## Searching crystals that contain tantalum for a given band gap

We look among 14 crystals that contain tantalum for one whose band gap is 3.940 eV, to within 0.200 eV. Each candidate is calculated separately with HSE06 in the unnamed plane-wave code. Structure relaxation was done separately, with PBE. The mean atomic mass is known for all candidates. Here it is:

| candidate | structure | mean atomic mass (u) |
|---|---|---|
| RbLiTa2O6 | R32 | 55.0 |
| TaAlO4 | P1 | 45.3 |
| Ti3TaO8 | P2/m | 37.7 |
| KLiTa2O6 | R32 | 50.4 |
| Ba2ScTaO6 | P4/mmm | 59.7 |
| TaCuO3 | Cmcm | 58.5 |
| HfTaCN | Pmm2 | 96.4 |
| TaNbAl2O8 | Cm | 38.0 |
| TaN | rock salt | 97.5 |
| TaWCN | Pmm2 | 97.7 |
| Sc2TaNbO8 | Cmmm | 41.0 |
| SrTa2PbO6 | Fm-3m | 75.3 |
| CsLiTa2O6 | Fm-3m | 59.8 |
| KNaTaAsO6 | F-43m | 41.4 |

In earlier results for crystals that contain tantalum, mean atomic mass and band gap mostly move in opposite directions: a higher mean atomic mass, a smaller band gap. That tells us where to look. We start with TaWCN, which gives 0.000 eV. Too low. So next a crystal with a lower mean atomic mass: RbLiTa2O6, whose mean atomic mass is 55.0 u. It gives 3.682 eV. The last two results, on a straight line, point to a mean atomic mass of about 52.0 u. KLiTa2O6 is closest with 50.4 u and gives 3.928 eV. With 3.928 eV, KLiTa2O6 is within the tolerance. Done after three runs.